The task was to identify which of 11 crystals that contain barium has a formation energy of -2.616 eV/atom within 0.100 eV/atom. The formation energy was computed successively for individual candidates with SevenNet-l3i5 in SevenNet 0.13.0. The candidates and their previously known mean atomic mass are as follows.

| candidate | structure | mean atomic mass (u) |
|---|---|---|
| BaCuSnO4 | I4mm | 54.8 |
| Ba3Ti2PbO9 | Amm2 | 57.3 |
| Ba3Na3Bi2P | P-6 | 103.3 |
| BaLiPrTeO6 | F-43m | 50.9 |
| BaCaZrNbO6 | F-43m | 45.8 |
| BaGeO3 | cubic perovskite | 51.6 |
| BaSr2Zr3O9 | P-3m1 | 48.7 |
| BaSrHfTiO6 | F-43m | 54.7 |
| Ba3ZrTi2Se9 | P4mm | 87.3 |
| BaFe2AsP | I4mm | 71.0 |
| Ba3Sr3GaBiO2 | P-4m2 | 98.6 |

Among crystals that contain barium, a higher mean atomic mass has mostly been found together with a higher formation energy in earlier results, and the selection of candidates was guided accordingly.

For Ba3ZrTi2Se9, the first candidate, the calculation yields -1.486 eV/atom. Since the result is too high, Ba3Ti2PbO9, whose mean atomic mass is lower at 57.3 u, was calculated next, giving -2.602 eV/atom. This crystal thus satisfies the target of -2.616 eV/atom within the tolerance and is the one sought.